Mg3GaInO6 (R3m): adjusting strain along [0001] under uniaxial stress to reach a prescribed mean nearest-neighbour distance

The aim is to find the strain along [0001] under uniaxial stress at which the mean nearest-neighbour distance of Mg3GaInO6 (R3m) reaches 1.9373 Å, within 0.0020 Å. This is determined by a series of PBEsol calculations in VASP 6.6.1. Within this study, a crystal can be evaluated at -4.5, -3, -1.5 and 0 % only.

The first run, at 0 %, gives 1.9730 Å.
The result up to this point is too high. Given that stretching a crystal usually moves its atoms apart, the setting -1.5 % is examined next. It gives 1.9614 Å.
A linear estimate from the two latest runs gives approximately -4.6 %. The nearest available setting is -4.5 %, where the result is 1.9386 Å.
This agrees with the target of 1.9373 Å within the tolerance, and the search ends after three runs.